Setting the pressure to obtain a given volume per atom for ReWS4 (P2_1/m)

The aim is to find the pressure that brings the volume per atom of ReWS4 (P2_1/m) to 17.3 Å³ within 0.1 Å³. We calculate this with r2SCAN+D3(BJ) in VASP 6.6.1. We compute this quantity only at 0, 1, 2 and 3 GPa.

The first run, at 0 GPa, gives 18.3 Å³.

Because pressure lowers the volume per atom and the present value is too high, we choose 2 GPa as the next setting. It gives 17.6 Å³.

A linear estimate from the last two runs puts the target near 2.9 GPa, so we run at 3 GPa, the closest available setting, and obtain 17.3 Å³.

We reach the target at 3 GPa, where the calculation gives 17.3 Å³.